At what biaxial strain in its plane does the film height of Ge2BiSb3Te8 (single layer) come to 11.10 Å, within 0.01 Å? This is settled by calculations with PBE in VASP. Calculations are available only at 0, +0.75, +1.5 and +2.25 %.

The first run, at 0 %, gives 11.25 Å. The value from the first run, made at an extreme setting, exceeds the target. With the search thus confined to one side, +0.75 % follows and gives 11.18 Å. Drawn through the last two runs, a straight line meets the target at about +1.61 %. The next run is at +1.5 %, the nearest setting, and gives 11.10 Å. The result meets the target of 11.10 Å within the tolerance, so the search stops here.